The question was at which strain along [001] under uniaxial stress the volume per atom of AlAs (zinc blende) reaches 22.93 Å³, within 0.01 Å³. It was answered by calculations with PBEsol in Quantum ESPRESSO. No runs can be made at settings other than -1, -0.5, 0, +0.5 and +1 %.

First, a run at 0 % was made, giving 22.90 Å³. It is known that stretching a crystal usually gives it more volume. With the current value too low, the search was therefore moved to +0.5 %, where 22.94 Å³ was found. This lies within the tolerance, and the search was stopped after two runs. Exactly 22.93 Å³ would be obtained at about +0.375 %, as estimated by interpolation between the runs.